### Searching over the pressure for a wanted volume per atom of Fe2CoO4 (spinel)

We look for the pressure at which Fe2CoO4 (spinel) has a volume per atom of 8.80 Å³. A result within 0.06 Å³ of this counts as a match. All runs use PBEsol in GPAW 26.7.0. We cannot choose any setting we like here. The only ones we can run are 0, 5, 10 and 20 GPa.

As a starting point we choose 0 GPa, and the calculation gives 9.30 Å³. Let us use what we know from physics. The current value is too high, and pressure lowers the volume per atom. That points us toward 5 GPa, and the calculation gives 9.12 Å³. A linear estimate from the last two runs puts the target at about 13.9 GPa. The nearest setting we can use is 10 GPa, which gives 8.96 Å³. The last step went the right way but not far enough, so the next run is at 20 GPa, further on. It gives 8.67 Å³. The search ends without a matching setting. The target of 8.80 Å³ lies between the results for 10 GPa and 20 GPa, which are neighbouring settings, but neither result is within the tolerance. The closer of the two is 20 GPa, with 8.67 Å³. A straight line between the two results would reach the target at about 15.5 GPa.